# Target in-plane stress for Zr3HfTi2N6 (Amm2): a search over biaxial strain in the (001) plane

The aim of this search is to find the biaxial strain in the (001) plane at which the in-plane stress of Zr3HfTi2N6 (Amm2) reaches −11.141 GPa, within 2.000 GPa. Each setting is checked by a calculation with PBE in VASP. Runs are possible only at the following settings: -3, -1.5, +1.5 and +3 %.

Starting at +1.5 %, the workflow obtains 8.225 GPa.

The value obtained so far is too high. Because more stretching needs more tensile stress, the search moves to −1.5 %, which gives −9.794 GPa. This result lies within the tolerance around the target of −11.141 GPa, so the search stops here after two runs.